Which of 10 crystals that contain indium has a Young's modulus of 83.3 GPa, within 2.0 GPa? We calculate the Young's modulus with r2SCAN+rVV10 in VASP, one candidate at a time. The mean nearest-neighbour distance of each candidate is known from earlier calculations and is listed in the table below.

```
candidate    structure  mean nearest-neighbour distance (Å)
In4AsN3          P-43m                                2.252
InAgO2            R-3m                                2.100
Al2In2SbP3          Pm                                2.472
InSb          wurtzite                                2.824
GaIn3P4          P-43m                                2.444
InBSbP             R3m                                2.194
GaIn3As4         P-43m                                2.534
GaIn3N4          P-43m                                2.042
ScIn3       Cu3Au type                                3.166
GaIn3Sb4         P-43m                                2.732
```

The choice is guided by earlier results for crystals that contain indium, in which a larger mean nearest-neighbour distance mostly goes with a lower Young's modulus.

Starting with Al2In2SbP3, we obtain 91.5 GPa. The value is too high. GaIn3As4, whose mean nearest-neighbour distance is larger at 2.534 Å, comes next and gives 83.1 GPa. With this result inside the tolerance, the search stops here, after two runs.